Candidates: 9 crystals of space group P4/nmm. Target minimum direct gap: 2.313 eV, within 0.300 eV. Method: mBJ in VASP 6.6.1, one candidate at a time. Structure relaxation used a different method: PBEsol. Below, each candidate appears with its known mean atomic mass.

| candidate | mean atomic mass (u) |
|---|---|
| Na2InH4ClO4 | 22 |
| KCdAs | 75 |
| KCdSb | 91 |
| LiBeSb | 46 |
| LiBeP | 16 |
| Na2BH4ClO4 | 13 |
| Na2AlH4ClO4 | 15 |
| Na2GaH4ClO4 | 18 |
| LaSF | 63 |

The choice is guided by earlier results for crystals of space group P4/nmm. There, a higher mean atomic mass usually means a smaller minimum direct gap.

1. The first candidate is Na2GaH4ClO4. Its minimum direct gap comes out at 7.460 eV.
2. Too high. LaSF, with a higher mean atomic mass of 63 u, comes next. It yields 2.410 eV.

This crystal meets the target of 2.313 eV. The search stops.